This section seeks the pressure for which AlBN2 (P3m1) attains a lattice parameter a of 2.6727 Å, allowing a deviation of 0.0010 Å. The lattice parameter a is calculated with PBE+D3(BJ) using Quantum ESPRESSO. Runs were possible at 0, 1.5, 3 and 4.5 GPa only, and the discussion below is confined to these settings.

Beginning at 3 GPa, the first run returns 2.6802 Å.

At 4.5 GPa, the calculation gives 2.6729 Å. This setting was selected because the preceding value was too high and because pressure usually shortens the lattice parameters.

With this result, the target of 2.6727 Å is met within the tolerance, and the search concludes after two runs.